### Picking out a crystal of wanted minimum direct gap from crystals that contain aluminium

Among 9 crystals that contain aluminium, we look for a minimum direct gap of 1.454 eV within 0.060 eV. Candidates are run one after another with LDA in SIESTA. Below, each candidate is listed with its mean nearest-neighbour distance from earlier calculations.

| candidate | mean nearest-neighbour distance (Å) |
|---|---|
| YScAl2N4 (C2/m) | 2.10 |
| AlGa2BN4 (Pm) | 1.74 |
| Ga3AlN4 (C2/m) | 2.05 |
| AlN (zinc blende) | 1.88 |
| Al3Ga2InP6 (Pm) | 2.36 |
| AlGa2N3 (P3m1) | 1.90 |
| Mg2Al2Te2S3 (P-3m1) | 2.42 |
| Al4SbAsP2 (I-42m) | 2.43 |
| Al3Ga4As7 (P1) | 2.45 |

Among crystals that contain aluminium, a larger mean nearest-neighbour distance has mostly gone with a smaller minimum direct gap in earlier results, and the search uses this as a guide.

1. First up is Ga3AlN4: 1.582 eV.
2. With the result too high, we turn to YScAl2N4, which has a larger mean nearest-neighbour distance (2.10 Å). Result: 1.551 eV.
3. The value lies above the target. Next is Al3Ga2InP6, whose mean nearest-neighbour distance of 2.36 Å is larger, and it gives 1.417 eV.

That matches the target of 1.454 eV, and the search among crystals stops here.